The biaxial strain in the (001) plane at which the mean nearest-neighbour distance of Ca2ZnN2 (I4/mmm) reaches 2.0621 Å, within 0.0008 Å, is sought here by calculations with PBE in GPAW. The settings considered here are restricted to 0, +0.8, +1.6 and +2.4 %.

An initial run is made at 0 % and results in 2.0681 Å. Since the result at the outermost setting already exceeded the target, only settings on one side were left. The calculation was then repeated with +0.8 %, which gave 2.0622 Å. With this value, the target of 2.0621 Å is met within the tolerance, so the search was ended after two runs.